### Which share of I replaced by F gives NaI (rock salt) the required mean nearest-neighbour distance

We search for the share of I replaced by F that brings the mean nearest-neighbour distance of NaI (rock salt) to 2.73 Å within 0.04 Å, using PBEsol in Quantum ESPRESSO 7.5. The setup permits calculations at 0, 25, 50, 75 and 100 % and at no other settings.

Starting at 25 %, the result is 3.09 Å. The value exceeds the target. A single run gives no direction, so we try 0 % next and get 3.20 Å. The direction is wrong. A run on the other side, at 50 %, yields 2.90 Å. A straight line through the last two runs reaches the target at about 78 %. The nearest available setting is 75 %, which gives 2.71 Å. The result lies within the tolerance, which ends the search after four runs.